Screening iodine-doped crystals for a chosen value of substitution energy

This entry records a search among 11 iodine-doped crystals for a substitution energy of −0.4 eV, within 0.1 eV. I run PET-OMat-S+D3(BJ) in UPET 0.3.1 for one candidate at a time.

Below is the distance to the site's neighbours of each candidate, taken from earlier calculations.

```
candidate   crystal structure                                                             defect  mean distance to neighbours (Å)
WMo3Te4Se4               P3m1                                          I-doped, cell of 36 atoms                           2.7128
PtSnS4                  P-3m1                                          I-doped, cell of 24 atoms                           2.7155
InSe                    P-6m2                                          I-doped, cell of 32 atoms                           2.9659
GaIn3Se3S                P3m1                                          I-doped, cell of 32 atoms                           2.9433
MoS2                 P6_3/mmc  I-doped, +1% biaxial strain in the (0001) plane, cell of 24 atoms                           2.7370
In4Se3S                  P3m1                                          I-doped, cell of 32 atoms                           2.9595
W4TeSe7                  P3m1                                          I-doped, cell of 48 atoms                           2.7380
ZnSe2                    Pa-3                                          I-doped, cell of 24 atoms                           2.7957
Cd2HgTe2S                P3m1                                          I-doped, cell of 24 atoms                           3.0550
ZnHgSeS                  Pmm2                                          I-doped, cell of 32 atoms                           2.8976
CdSe                rock salt                                          I-doped, cell of 32 atoms                           3.0010
```

The choice is guided by earlier results for iodine-doped crystals, where a larger distance to the site's neighbours has mostly come with a lower substitution energy.

I start with I-doped GaIn3Se3S, which gives 0.5 eV.

Too high, so I move to a larger distance to the site's neighbours and pick I-doped Cd2HgTe2S (3.0550 Å). The result is −0.4 eV.

I stop at I-doped Cd2HgTe2S, which gives −0.4 eV, close enough to −0.4 eV. I needed two runs.